**A crystal with the wanted electron affinity among sheets that contain sulfur**

Goal: among 13 sheets that contain sulfur, find one with an electron affinity of 5.264 eV (tolerance 0.100 eV). Each candidate is calculated separately in CP2K at the optB88-vdW level. The table below gives the band gap of the candidates as found in earlier calculations.

```
candidate	form	band gap (eV)
Pb2SeS	single layer	1.6
GeSnS4	single layer	0.9
ZrHf4TiS12	single layer	0.9
Hf2TiS6	single layer	0.6
HfSeS	3 layers	0.7
InS	parallel, S over In	1.1
Pb8SeS7	single layer	1.7
ZrHfSnSeS5	single layer	0.8
PbS	single layer	1.8
ZrS2	parallel, S over a deeper S	1.1
HfTiS4	single layer	0.5
CdSnAs2S6	single layer	1.1
ZrSnS4	single layer	0.2
```

Among sheets that contain sulfur, a larger band gap mostly goes with a smaller electron affinity, according to earlier results. The choice follows this.

Run 1 is HfSeS. Result: 5.416 eV. The result is above target. Next comes ZrHfSnSeS5, whose band gap is larger at 0.8 eV, and it gives 5.781 eV. Contrary to the guide, ZrHfSnSeS5 gives a result further from the target. The search goes on with the band gap as a rough pointer only. Since the value is too high, a crystal with a larger band gap is chosen next. This is GeSnS4, with 0.9 eV, and it gives 5.804 eV. The rule of thumb fails for GeSnS4: its result lies further off. The band gap is only a rough guide. To bring the value down, InS is chosen (band gap 1.1 eV, larger). Result: 5.299 eV. Match found. The search ends with this crystal.